## Selecting one of the crystals that contain vanadium by its volume per atom

The volume per atom of 14 crystals that contain vanadium is not yet known. One with 10.668 Å³, within 0.200 Å³, is wanted. They are calculated one at a time with PBE in VASP.

For all candidates the mean atomic mass is known in advance.

| candidate | structure | mean atomic mass (u) |
|---|---|---|
| V2Pd2RhSn | P-3m1 | 89.39 |
| LuV4Si2 | P4_2/mnm | 62.13 |
| Na4VAlO6 | F222 | 22.16 |
| V2Pb2O7 | Fd-3m | 57.12 |
| TaVMoSi6 | P2 | 55.15 |
| ZrTaV2Co2 | Amm2 | 81.99 |
| Ti3V3C2N4 | C2/m | 31.37 |
| CaV2PbO6 | P4/mmm | 44.52 |
| VFe4SiC2 | I4/mcm | 40.80 |
| Zr2VCo3Si3 | Amm2 | 54.94 |
| Zr2NbVSi4 | Pmmm | 54.83 |
| VCu7As4 | C2/c | 66.29 |
| V4Co4Si7 | I4/mmm | 42.41 |
| Ti2VMoO8 | Cmm2 | 30.88 |

Earlier results on crystals that contain vanadium give a trend. Where the mean atomic mass is higher, the volume per atom is mostly larger. The choice of candidate follows it.

The first calculation, for Zr2NbVSi4, gives 16.303 Å³.

The result is above the target, so a crystal with a lower mean atomic mass comes next. This is Na4VAlO6, with 22.16 u. Its result is 10.605 Å³.

This crystal meets the target of 10.668 Å³. The search stops here.